**Finding a crystal with a target minimum direct gap among crystals of space group Cm that contain tellurium**

We screen 11 crystals of space group Cm that contain tellurium for a minimum direct gap of 0.7 eV, allowing 0.1 eV, with sequential r2SCAN+D3(BJ) calculations in VASP. Earlier calculations give the following values of volume per atom for the candidates.

| candidate | volume per atom (Å³) |
|---|---|
| Ga6TeSe5 | 25.535 |
| W2TeSe2S | 21.235 |
| ScSb3Te2Se4 | 28.154 |
| W4TeSe4S3 | 20.261 |
| WMoTe4 | 25.639 |
| GaIn5Te3Se3 | 31.958 |
| Sb4TeSe5 | 28.055 |
| W3TeSe2S3 | 20.056 |
| In5BiTe9 | 32.450 |
| Ga3In3Te2Se4 | 29.331 |
| Ga4TeSeS2 | 24.411 |

The choice of candidates follows a trend seen in earlier results for crystals of space group Cm that contain tellurium. In these, a larger volume per atom usually comes with a smaller minimum direct gap. We start with ScSb3Te2Se4 and obtain a minimum direct gap of 1.0 eV. The result lies above the target, which points to GaIn5Te3Se3 with its larger volume per atom of 31.958 Å³. It yields 0.8 eV. This crystal fulfils the criterion, which concludes the search.